For SiGe3 (R-3m), we search for the biaxial strain in the (0001) plane that brings the mean nearest-neighbour distance to 2.408 Å, allowing a deviation of 0.001 Å. All runs use Tersoff in LAMMPS 22 Jul 2025. Only the following settings are available for runs: 0, +0.5, +1 and +1.5 %.

Starting at +1.5 %, we find 2.426 Å. Our current result is too high. We know that stretching a crystal usually moves its atoms apart, and this tells us to move to +0.5 %. There the value is 2.415 Å. If the value changes linearly, the target lies at about -0.14 %. So we take 0 %, the nearest setting, and find 2.409 Å. That is within the tolerance, and the search is complete.